Among 14 films with (11-20) faces, which one has a surface energy of 0.33 J/m², within 0.07 J/m²? PBE calculations in GPAW 26.7.0 are run for one candidate at a time. Mean nearest-neighbour distance for each candidate, from earlier calculations:

```
candidate	crystal structure	film	mean nearest-neighbour distance (Å)
CdSnTe2(11-20)	R-3m	8.9 Å	2.8590
Y2Se2S(11-20)	P-6m2	8.8 Å	2.6965
Ca2N(11-20)	R-3m	7.2 Å	2.2420
SrCuP(11-20)	P6_3/mmc	6.2 Å	2.5330
MoSiC2(11-20)	R3m	4.7 Å	1.8799
SiGe2Pb(11-20)	R3m	6.3 Å	2.4867
PtTe(11-20)	R-3m	5.9 Å	2.6226
CoAgAs4(11-20)	R-3m	6.3 Å	2.4161
TiNiSi4(11-20)	R-3m	7.3 Å	2.3489
SrAlGe(11-20)	P-6m2	8.7 Å	2.7927
Ba2SO(11-20)	P3m1	4.6 Å	2.5771
TiNbC(11-20)	P3m1	6.2 Å	2.0706
ZnHgSe2(11-20)	R3m	8.5 Å	2.4960
HgCdTe2(11-20)	P3m1	11.7 Å	2.8194
```

For films with (11-20) faces, earlier results indicate that the surface energy is mostly lower where the mean nearest-neighbour distance is larger. The search uses this to decide which candidate to try.

1. Ca2N(11-20) is calculated first. It gives 0.77 J/m².
2. The result is above the target. CoAgAs4(11-20) has a larger mean nearest-neighbour distance (2.4161 Å) and is tried next. It gives 0.37 J/m².

This is the crystal searched for. The search ends.